The task is to find the biaxial strain in the (001) plane at which Ba2TiPbO6 (Amm2) has a mean nearest-neighbour distance of 2.124 Å, to within 0.001 Å. The calculations use r2SCAN in the unnamed code. The runs were limited to -1.5, 0, +1.5 and +3 %, and any answer has to be chosen from among these settings.

At 0 %, the starting point, the result is 2.131 Å. Because stretching a crystal usually moves its atoms apart, a result that is too high tells us which side to search on. The next run uses -1.5 % and gives 2.124 Å. This is within the tolerance, so the search ends here.